At which biaxial strain in the (001) plane does the density of HfTa2Nb2C5 (Imm2) reach 11.51 g/cm³, within 0.02 g/cm³? We answer this with calculations using PET-OMAD-S in UPET 0.3.1. Runs are available at 0, +1, +2 and +3 % and at no other settings.

We start at 0 % and get 11.66 g/cm³.

The result is too high, and stretching a crystal usually lowers its density. Following that, we choose +1 % for the next run and obtain 11.52 g/cm³.

This lies within the tolerance, so we are done.